# Finding the biaxial strain in the (001) plane that gives Ir (fcc) a chosen c-axis Drude plasma energy

Our task is to find the biaxial strain in the (001) plane for which the c-axis Drude plasma energy of Ir (fcc) comes to 11.4 eV, allowing a deviation of 0.1 eV. The calculations are done with PBEsol in VASP. Only a fixed set of settings is available for the runs, namely -3, -1.5, +1.5 and +3 %.

To start, we try +3 %, which gives 10.0 eV. We started at the edge of the range of settings. That result was too low, which left only the settings on one side as candidates. Of these, -1.5 % came next, with a result of 11.1 eV. Assuming the result changes linearly through the last two runs, the target lies at about -2.7 %. Using the nearest possible setting, -3 %, we obtain 11.4 eV. That is close enough to the target of 11.4 eV, and no further runs were needed. In total the search took three runs.